Goal: the pressure at which the volume per atom of AlBiO3 (R3c) reaches 10.8 Å³, within 0.1 Å³. Calculations use PBE in CP2K. The available settings are 0, 2.5, 5 and 10 GPa. No others can be run.

First setting 0 GPa. The value comes out as 11.5 Å³.

The value so far is too high. It is known that pressure lowers the volume per atom. So the next setting is 2.5 GPa. It gives 11.3 Å³.

A straight line through the last two runs reaches the target at about 8.8 GPa. The nearest available setting is 10 GPa. It gives 10.7 Å³.

This is within the tolerance. The search ends here.